### Search over strain along [0001] under uniaxial stress for a chosen density of Mg5ZnTe6 (P-31m)

The aim was to find the strain along [0001] under uniaxial stress at which the density of Mg5ZnTe6 (P-31m) reached 5.08 g/cm³, within 0.01 g/cm³. Calculations with r2SCAN in the unnamed code were used. Runs were possible only at -2, -1, 0, +1 and +2 %.

At +1 %, the first run gave 5.06 g/cm³. The value so far was too low. Since stretching a crystal usually lowers its density, the next run used -1 %, which gave 5.11 g/cm³. The last two results, joined by a straight line, pointed to about +0.2 %. The nearest setting was 0 %, which gave 5.09 g/cm³. The result fell inside the tolerance, so no further runs were made. The search took three runs.